Calculations with LDA in the unnamed code are used to find the biaxial strain in the (0001) plane at which the in-plane stress of LiGaSeS (P3m1) comes to 0.85 GPa, within 0.20 GPa. The available runs cover -2, -1, +1 and +2 % and nothing in between.

Starting from -2 %, the calculation gives -1.80 GPa. So far the result is too low, and more stretching needs more tensile stress. That points the search toward +1 %, where the value becomes 0.75 GPa. The value meets the target of 0.85 GPa within the tolerance. The search is complete after two runs.